The aim is to find the strain along [100] under uniaxial stress that brings the mean nearest-neighbour distance of ThZrTiO6 (Cm) to 1.994 Å, to within 0.001 Å. Each run is a calculation with HSE06 in the unnamed plane-wave code. Calculations are available only at -1.6, -0.8, 0, +0.8 and +1.6 %.

The calculation at -1.6 %, the first in the series, gives 1.987 Å. So far the value is too low. It is known that stretching a crystal usually moves its atoms apart, and this points to -0.8 % as the next setting. The calculation there gives 1.990 Å.

The last two runs, joined by a straight line, point to about +0.27 %. The nearest setting on offer is 0 %. It gives 1.992 Å. By a linear estimate from the last two runs, the target lies at about +0.80 %. The closest setting that can be used is +0.8 %, and it gives 1.994 Å. This meets the target of 1.994 Å within the tolerance, which ends the search.